Which of the crystals of space group R3m had the minimum direct gap we wanted

The search ran over 10 crystals of space group R3m, looking for a minimum direct gap of 0.66 eV within 0.03 eV. Candidates were calculated one after another with rev-vdW-DF2 in VASP.

The table below gave the mean nearest-neighbour distance for every candidate, taken from earlier calculations.

```
candidate   mean nearest-neighbour distance (Å)
ScSbTe2Se                                 2.881
CdPbSe2                                   2.724
CdSnS2                                    2.560
GeBi2Se4                                  2.842
GaSe                                      2.469
Ge2BiSb3S8                                2.677
AgSbNCl                                   2.458
SiPbSbP                                   2.451
SrGeS3                                    2.700
ZnPbSe2                                   2.585
```

For crystals of space group R3m, earlier results suggested that when the mean nearest-neighbour distance was larger, the minimum direct gap was mostly smaller. That steered the choice.

The search began with Ge2BiSb3S8, at 0.22 eV. To bring the value up, the next pick had a smaller mean nearest-neighbour distance. It was GaSe, whose mean nearest-neighbour distance was 2.469 Å, and the result was 0.65 eV. So this was the crystal we had been looking for.